This search looks among 16 crystals of three elements for a formation energy of -0.43 eV/atom within 0.10 eV/atom. Candidates are taken one by one, and each is calculated with WC in SIESTA. For each candidate, the mean nearest-neighbour distance is available from earlier calculations:

```
candidate         mean nearest-neighbour distance (Å)
Sc5Al2N7 (R-3m)                                 2.171
K3SbBr6 (Fm-3m)                                 3.054
Ag2AuPd3 (Amm2)                                 2.790
HfNb3O8 (C222)                                  2.015
LiBiO2 (R-3m)                                   2.367
TaNbO5 (I4mm)                                   1.907
WSnO5 (Pm)                                      1.914
Ta5Nb3N8 (Amm2)                                 2.197
In2AsP (R3m)                                    2.588
Mg3ZnO4 (Pm-3m)                                 2.124
Cu3AuAs2 (P-4m2)                                2.512
NbSeO (Cmmm)                                    2.228
MgGa2P2 (R-3m)                                  2.485
RbInS2 (I4/mcm)                                 2.740
Si5Ge6Sn (Cm)                                   2.426
Pb2TeS (P4/mmm)                                 3.115
```

Among crystals of three elements, a larger mean nearest-neighbour distance has mostly gone with a higher formation energy in earlier results. This guides which candidate to try next.

The search begins with K3SbBr6, for which the formation energy is -1.54 eV/atom. Since the result is below the target, the next candidate should have a larger mean nearest-neighbour distance. We choose Pb2TeS (3.115 Å), which gives -0.46 eV/atom. This matches the target of -0.43 eV/atom within the tolerance, so this crystal is the one we were looking for, found after two runs.